## Searching over the biaxial strain in the (010) plane to reach a target minimum optical phonon frequency for BN (Fmm2)

For BN (Fmm2), we looked for the biaxial strain in the (010) plane at which the minimum optical phonon frequency was 750.2 cm⁻¹, give or take 0.9 cm⁻¹. We ran LDA in CP2K at one setting after another. We could only run calculations at -1.5, -0.75, 0, +0.75 and +1.5 %, so we limited the search to these settings.

The first run, at 0 %, gave 754.9 cm⁻¹. That was too high. To learn which way the value changed, we ran a second calculation at +1.5 %, which gave 761.5 cm⁻¹. We drew a straight line through the last two results. It crossed the target at about -1.07 %, so we ran the nearest available setting, -0.75 %, and got 750.0 cm⁻¹. Since this was close enough to the target of 750.2 cm⁻¹, no further runs were needed.